## Search over pressure for a chosen lattice parameter a in Si7Ge8C (Cm)

The aim is to find the pressure at which the lattice parameter a of Si7Ge8C (Cm) reaches 12.46 Å, to within 0.01 Å. The lattice parameter a is calculated with LDA in VASP. Calculations are available only at the following settings: 0, 2, 4 and 6 GPa.

At 0 GPa, the first run yields 12.58 Å. Because pressure usually shortens the lattice parameters, a value that is too high points the search towards 4 GPa, where the result is 12.42 Å.

The target is enclosed by the runs at 0 GPa and 4 GPa, so the search moves to 2 GPa. This gives 12.49 Å. No setting meets the tolerance. The neighbouring settings 2 GPa and 4 GPa give results on either side of the target of 12.46 Å, but neither is close enough. The nearer is 2 GPa, at 12.49 Å, and linear interpolation between the two places the target at about 2.9 GPa.

All of the runs mentioned so far are collected below, in the sequence in which they were made.

| pressure (GPa) | a (Å) |
|---|---|
| 0 | 12.58 |
| 4 | 12.42 |
| 2 | 12.49 |